Which of 11 crystals of three elements has a minimum direct gap of 1.357 eV, within 0.200 eV? Candidates are calculated one by one with PBEsol in VASP.

Formation energy of the candidates, from earlier calculations:

| candidate | structure | formation energy (eV/atom) |
|---|---|---|
| CaMgTe2 | P3m1 | -1.0520 |
| Al5In3P8 | P3m1 | -0.4056 |
| BaMg2F6 | P-3m1 | -3.4577 |
| Pb2SeS | Pmmn | -0.5383 |
| Li2CO3 | C2/c | -1.9755 |
| CsAgCl2 | P4/nmm | -1.2553 |
| CdZnS2 | I-42d | -0.7118 |
| SnSiO4 | I4_1/amd | -2.1924 |
| TiNiO3 | R3c | -2.1814 |
| NaBiO3 | R3c | -1.1895 |
| SrTiO3 | R-3 | -3.1656 |

Guide for the selection: in earlier results for crystals of three elements, formation energies and minimum direct gaps mostly move in opposite directions.

First candidate: Li2CO3. Minimum direct gap: 5.134 eV. The result is above target, so Al5In3P8, with a higher formation energy of -0.4056 eV/atom, is next. It gives 1.275 eV. Target met. This crystal ends the search after two runs.